## Finding a crystal among crystals with the rock-salt structure that contain selenium that has the wanted maximum zone-centre phonon frequency without LO shift

The aim is to find, among 8 crystals with the rock-salt structure that contain selenium, one with a maximum zone-centre phonon frequency without LO shift of 204.1 cm⁻¹, within 5.0 cm⁻¹. We calculate the maximum zone-centre phonon frequency without LO shift for one candidate at a time with r2SCAN in the unnamed plane-wave code. The bulk modulus of every candidate is already known from earlier calculations:

| candidate | bulk modulus (GPa) |
|---|---|
| LaSe | 73 |
| PbSe | 52 |
| MgSe | 66 |
| YSe | 84 |
| ThSe | 107 |
| InSe | 58 |
| ScSe | 88 |
| BaSe | 39 |

For crystals with the rock-salt structure that contain selenium, earlier results point to a rule: a higher bulk modulus usually means a higher maximum zone-centre phonon frequency without LO shift. That guides the choice of candidates. We start with BaSe, which gives 106.7 cm⁻¹. Too low. We move to a higher bulk modulus and try LaSe (73 GPa), which gives 180.1 cm⁻¹. Drawing a straight line through the last two points, the target should sit near a bulk modulus of 84 GPa. YSe is nearest among those left, with 84 GPa, and comes out at 206.7 cm⁻¹. This is the crystal the search was after, found after three runs.